Al4CuPt (P4/mmm): finding the pressure that gives a chosen density

We seek the pressure at which the density of Al4CuPt (P4/mmm) comes to 6.185 g/cm³, within 0.010 g/cm³. Each run is a calculation with PET-MAD-S 1.6 in UPET. Runs are possible at 0, 2, 4 and 6 GPa and at no other setting.

A first calculation at 0 GPa gives 6.089 g/cm³. The value so far is too low. It is known that pressure raises the density. The next setting is therefore 4 GPa, on the side this points to. It gives 6.282 g/cm³.

A linear estimate from the last two runs puts the target near 2.0 GPa. We run at 2 GPa, the closest available setting, and obtain 6.188 g/cm³. This meets the target of 6.185 g/cm³ within the tolerance. The search stops after three runs.